The search is for a crystal among 12 point defects in crystals that contain oxygen whose change in volume per atom is 2.2 % within 0.3 %. Calculations with PBEsol in GPAW 26.7.0 are done for one candidate at a time. Values of distance to the site's neighbours known from earlier calculations are listed below for each candidate:

| candidate | crystal structure | defect | mean distance to neighbours (Å) |
|---|---|---|---|
| BiFeO3 | R3c | Ni-doped, cell of 30 atoms | 2.02 |
| MgZn3O4 | P3m1 | P-doped, cell of 32 atoms | 2.22 |
| GeSn3O8 | Immm | H-doped, cell of 24 atoms | 2.15 |
| ZrTiPb2O6 | P4mm | 8.33% N | 2.18 |
| MgZn5O6 | P3m1 | F-doped, cell of 36 atoms | 2.17 |
| MgZn7O8 | P3m1 | 12.5% N | 1.99 |
| LaCuSO | P4/nmm | Cl-doped, cell of 32 atoms | 3.18 |
| Zr3GeO8 | I-42m | Y-doped, cell of 24 atoms | 2.30 |
| CdSnO3 | R32 | Al-doped, cell of 30 atoms | 2.02 |
| LaLuO3 | Pnma | 8.33% Cl | 2.74 |
| NbVO4 | P-42_1m | 12.5% H | 2.11 |
| SrTi2PbO6 | P4mm | 8.33% Cl | 2.38 |

For point defects in crystals that contain oxygen, earlier results show that a larger distance to the site's neighbours mostly goes with a larger change in volume per atom. This was used to guide the choice.

For LaLuO3 with 8.33% Cl, taken as the first candidate, 6.8 % is obtained.

The value is too high. A candidate with a smaller distance to the site's neighbours, Y-doped Zr3GeO8 at 2.30 Å, was calculated next and yields 2.7 %.

A straight line through the last two results puts the target at a distance to the site's neighbours of about 2.25 Å. Of the remaining candidates, P-doped MgZn3O4 comes nearest (2.22 Å), and it gives 3.5 %.

For P-doped MgZn3O4, the result went the wrong way despite its distance to the site's neighbours. Other factors besides distance to the site's neighbours clearly play a part, so further candidates are calculated. As the result is above the target, NbVO4 with 12.5% H was chosen next for its smaller distance to the site's neighbours (2.11 Å). This gives 1.6 %.

A linear estimate from the last two results places the target near a distance to the site's neighbours of 2.14 Å. The closest remaining candidate is H-doped GeSn3O8, at 2.15 Å, which gives 2.3 %.

This is therefore the crystal that was being looked for, with the target of 2.2 % met within tolerance.